Calculations with PBE in Quantum ESPRESSO 7.5 were used to find at which share of Pb replaced by P the volume per atom of KPb2 (cubic Laves) came to 20.7 Å³, within 0.8 Å³. Only 0, 25, 50, 75 and 100 % were available as settings for the runs.

A first run was made at 50 %, giving 28.6 Å³.

The result lay above the target, and a second point was needed to find the direction. At 100 % the value was 20.5 Å³.

The result matched the target of 20.7 Å³ within the tolerance, and no further runs were made.

Interpolating between the runs put exactly 20.7 Å³ at about 98.8 %.